### Tuning the mean nearest-neighbour distance of Ta2NbCo9 (P-3m1) by pressure

The question addressed is which pressure gives Ta2NbCo9 (P-3m1) a mean nearest-neighbour distance of 2.5054 Å to within 0.0010 Å. The answer comes from a series of PBEsol calculations in VASP 6.6.1. Runs are possible only at the following settings: 0, 2.5, 5, 7.5 and 10 GPa.

The first run, at 0 GPa, gives 2.5341 Å. The latest result is too high. The next setting is taken from the side indicated by the fact that pressure usually brings the atoms closer together, so the search proceeds to 5 GPa, where the value is 2.5189 Å. The linear estimate from the last two runs is about 9.4 GPa. Taking the nearest available setting, 10 GPa, the calculation gives 2.5048 Å. Since the result falls inside the tolerance, the search is complete after three runs.